**Search over strain along [1-100] under uniaxial stress for a set maximum zone-centre phonon frequency without LO shift in Ba2LaTaO6 (R-3)**

Target: a maximum zone-centre phonon frequency without LO shift of 791.7 cm⁻¹ for Ba2LaTaO6 (R-3), within 0.5 cm⁻¹. The setting varied is strain along [1-100] under uniaxial stress, and each run uses HSE06 in the unnamed plane-wave code. Calculations are restricted to 0, +0.8, +1.6 and +2.4 %, with no values in between.

First run: 794.6 cm⁻¹ at 0 %. Too high at the first, end-of-range setting. That leaves settings on one side only. The next, +1.6 %, gives 788.4 cm⁻¹. A linear estimate from the last two runs puts the target near +0.75 %. The closest setting available, +0.8 %, gives 791.5 cm⁻¹. This is within the tolerance, so the search ends.